# Setting the share of Mo replaced by Hf to obtain a given lattice parameter b for WMo3Se8 (Pmm2)

The aim is to find the share of Mo replaced by Hf that brings the lattice parameter b of WMo3Se8 (Pmm2) to 12.724 Å within 0.006 Å. We calculate this with PBE+D3(BJ) in GPAW. We compute this quantity only at 0, 33.3, 66.7 and 100 %.

A first calculation at 66.7 % gives 12.609 Å.

A second run at 0 % gives 12.721 Å. It is needed because the first value is too low and one run does not show which way to move.

With this value inside the tolerance around the target of 12.724 Å, the search concludes.